## Search among crystals that contain aluminium for a set volume per atom

Search among 8 crystals that contain aluminium for a volume per atom of 22.69 Å³, tolerance 0.40 Å³. Method: PBEsol in VASP, one candidate per run. The search starts from the known mean atomic mass of each crystal, listed here.

| candidate | structure | mean atomic mass (u) |
|---|---|---|
| YAl2Ga2InP6 | Cm | 48.58 |
| Al3Ga2InAs6 | Cm | 65.40 |
| AlPt3 | P4/mbm | 153.06 |
| Al3FeNi4 | Cmmm | 46.45 |
| AlGa2In3P6 | C2 | 58.06 |
| Al2Ni | I4/mcm | 37.55 |
| Al3Ga2P5 | I-4m2 | 37.53 |
| Mg3Al2Si3N8 | Pm | 20.20 |

For crystals that contain aluminium, earlier results show a trend: those with a higher mean atomic mass mostly have a larger volume per atom. The search uses this. Al3Ga2InAs6 is calculated first and gives 23.65 Å³. Too high. Next is a crystal with a lower mean atomic mass: AlGa2In3P6, at 58.06 u. It gives 22.67 Å³. The target was 22.69 Å³. This crystal meets it, so the search stops.